Finding the strain along [100] under uniaxial stress that gives Sr2TiTaO6 (P4/mmm) a target volume per atom

For Sr2TiTaO6 (P4/mmm), the strain along [100] under uniaxial stress is sought at which the volume per atom comes to 12.85 Å³ (within 0.02 Å³). Calculations with MACE-MPA-0 in MACE were used for this. Runs can only be performed at the following settings: -3, -1.5, 0, +1.5 and +3 %.

A first calculation was made at 0 %, giving 12.94 Å³. The value so far is too high. Since stretching a crystal usually gives it more volume, the next run uses -1.5 %, which gives 12.84 Å³. This falls within the tolerance, so the search is complete after two runs.